### Crystals of space group I-4m2: selection by elastic constant C11

Candidates: 11 crystals of space group I-4m2. Target elastic constant C11 175 GPa ± 10 GPa. One calculation per candidate, PET-OMat-S, UPET.

Mean nearest-neighbour distance for each candidate, from earlier calculations:

```
candidate   mean nearest-neighbour distance (Å)
Cd5Te2S3                                 2.6697
AlGa4As3P2                               2.4333
Zn5Te2S3                                 2.4689
Cs2RbGa9                                 2.8716
In5SbP4                                  2.6192
CoNiB2                                   1.9367
Si4Ge2SnC3                               2.0837
Hg5Te2S3                                 2.6937
NbSi4C5                                  1.9229
Ga3As2P                                  2.4456
Zn5TeS4                                  2.4036
```

Previous results for crystals of space group I-4m2: larger mean nearest-neighbour distance, mostly lower elastic constant C11. Used to order the candidates. Began with Zn5Te2S3, which gives 102 GPa. Below target, so smaller mean nearest-neighbour distance next: Zn5TeS4, mean nearest-neighbour distance 2.4036 Å, gives 111 GPa. Linear estimate puts the mean nearest-neighbour distance at about 1.9392 Å, so CoNiB2 (1.9367 Å) is next. It gives 368 GPa. Above target. The next candidate, Si4Ge2SnC3, has a larger mean nearest-neighbour distance of 2.0837 Å and returns 176 GPa. That meets the target of 175 GPa, so this crystal is the one looked for. Stopped after four runs.